Sought: the share of Ti replaced by Hf that brings the lattice parameter b of Ti3NbO8 (C2/m) to 6.162 Å, within 0.020 Å. Each run uses MACE-MPA-0 in MACE 0.3.16. Only the settings 0, 33.3, 66.7 and 100 % are available for calculation, and no values in between can be run.

The first run, at 100 %, gives 6.413 Å. The search began at the limit of the available settings, and the result there was too high. With only one direction left open, the next run took 66.7 % and returned 6.289 Å. By a straight line through the last two runs, the target lies at about 33 %. Taking the nearest setting, 33.3 %, the result is 6.159 Å. This is within the tolerance. The search is complete after three runs.